Which of 12 crystals that contain germanium has a volume per atom of 10.50 Å³, within 0.40 Å³? The volume per atom is calculated with MACE-MPA-0 in MACE 0.3.16, one candidate at a time. Already available for every candidate is its mean atomic mass:

| candidate | structure | mean atomic mass (u) |
|---|---|---|
| Zn5GeO6 | P3m1 | 41.3 |
| Ge2SiN4 | spinel | 32.8 |
| TaAlGe2O6 | P4/mmm | 44.9 |
| MgGe2TeO6 | Fm-3m | 39.3 |
| Si14Ge4SnC | P1 | 40.7 |
| GeO | rock salt | 44.3 |
| MgZnGeO4 | I2_12_12_1 | 32.3 |
| GeSn3 | I-42d | 107.2 |
| TiGeO4 | Pmn2_1 | 30.7 |
| PdGe | Pnma | 89.5 |
| Cr2AlGe | P6_3/mmc | 50.9 |
| SiGePb2C4 | P3m1 | 70.4 |

In earlier results for crystals that contain germanium, mean atomic masses and volumes per atom mostly rise together: a higher mean atomic mass, a larger volume per atom. The selection follows this trend. GeSn3 comes first and gives 25.99 Å³. Above the target. Next is TiGeO4, whose mean atomic mass is lower at 30.7 u, with a result of 10.22 Å³. This crystal matches the target value 10.50 Å³, so the search stops after two runs.